## Crystals that contain copper with a chosen volume per atom

Among 13 crystals that contain copper, one is wanted with a volume per atom of 13.20 Å³, give or take 0.50 Å³. The volume per atom comes from PBEsol calculations in the unnamed plane-wave code, run for one candidate at a time. The table below gives the known mean atomic mass for each candidate.

```
candidate              mean atomic mass (u)
TiAlCu (half-Heusler)                    46
LaCeCu2Sn2 (P-3m1)                      107
NbCu (CsCl type)                         78
CuAgN (Cmce)                             62
CdCo6Cu2Si3 (Cmmm)                       56
In3Cu2Au2Sn (P3m1)                      123
ZnCu2PbS4 (I-42m)                        66
Cu2AuSn3 (C2/m)                         113
TiAlCu (Imma)                            46
Ni6Cu2PdSn3 (P-3m1)                      78
ZnCuAgSiTe4 (I-4)                        97
NaCuH2O2 (C2)                            20
Zn2Cu5O7 (C2/m)                          40
```

For crystals that contain copper, earlier results point to a simple pattern: the mean atomic mass and the volume per atom tend to rise together. A higher mean atomic mass mostly means a larger volume per atom, and the choice follows from that. A first calculation for In3Cu2Au2Sn yields a volume per atom of 20.02 Å³. Too high. Moving to a lower mean atomic mass, the next choice is NbCu (78 u), which yields 14.74 Å³. A linear estimate based on the last two results gives a mean atomic mass of about 65 u. Since ZnCu2PbS4 is nearest among those left, at 66 u, it is calculated next and gives 20.17 Å³. Against the rule of thumb, ZnCu2PbS4 ends up further from the target. Clearly the mean atomic mass is not the only thing that matters here, so the search continues. To bring the value down, a crystal with a lower mean atomic mass is needed. NaCuH2O2, with a mean atomic mass of 20 u, gives 10.93 Å³. Drawing a straight line through the two latest results, the target should lie near a mean atomic mass of 31 u. The closest remaining candidate is Zn2Cu5O7 (40 u), which yields 9.29 Å³. Zn2Cu5O7 breaks the rule of thumb, moving away from the target. So the mean atomic mass is only a rough guide, and the search goes on from here. Since the result is below the target, a crystal with a higher mean atomic mass comes next. CuAgN, at 62 u, gives 13.20 Å³. The result falls within the tolerance, so this crystal is the answer and no more candidates need checking.